### Finding the biaxial strain in the (001) plane that gives MgZnS2 (Cm) a target minimum direct gap

We determine the biaxial strain in the (001) plane at which MgZnS2 (Cm) has a minimum direct gap of 3.465 eV. The tolerance is 0.007 eV. Calculations use r2SCAN as implemented in VASP. Calculations are available only at -1.2, 0, +1.2 and +2.4 %.

We start at +1.2 %. This gives 3.295 eV.
The result lies below the target. A second run at +2.4 % is needed to find the direction. It yields 3.147 eV.
A linear estimate places the target near -0.2 %. The closest available setting is 0 %. The run gives 3.444 eV.
The last step went the right way but not far enough. We continue to -1.2 %. It gives 3.461 eV.
With this result inside the tolerance, the search stops.